Using GLLB-SC in GPAW, we calculate the minimum direct gap of candidates from a set of 11 crystals that contain selenium, one at a time, until one lies within 0.1 eV of 4.2 eV. Structure relaxation was done beforehand, using PBEsol. Before starting, here is the mean atomic mass of every candidate, taken as known.

\begin{tabular}{lr}
\hline
candidate & mean atomic mass (u) \\
\hline
KNaSe (Pnma) & 47.02 \\
Be3CdSe3S (R3m) & 51.05 \\
ZnCdSeS (Pmm2) & 72.21 \\
ZnPbSe2 (P3m1) & 107.63 \\
Zn2CdSeS2 (Imm2) & 64.38 \\
Mg2Cd4Te5Se (Pmm2) & 101.27 \\
MgZn2CdSe4 (Cm) & 72.92 \\
Hf3SnSe8 (P-4) & 107.16 \\
AlCuSe2 (I-42d) & 62.12 \\
ZrHfSe4 (P-4m2) & 97.60 \\
SrMgSe2 (R-3m) & 67.47 \\
\hline
\end{tabular}

Within crystals that contain selenium, earlier results link the two properties. Crystals with a higher mean atomic mass mostly have a smaller minimum direct gap, and we pick the next candidate with this in mind.

The first candidate is MgZn2CdSe4, and its minimum direct gap comes out as 2.4 eV. The value is below the target, so we go to a lower mean atomic mass. KNaSe, with 47.02 u, gives 5.0 eV. From a straight line through the last two results, the target should sit at a mean atomic mass of about 54.99 u. Be3CdSe3S, with 51.05 u, is the nearest remaining candidate and gives 4.2 eV. With this result, the crystal we were after has been found.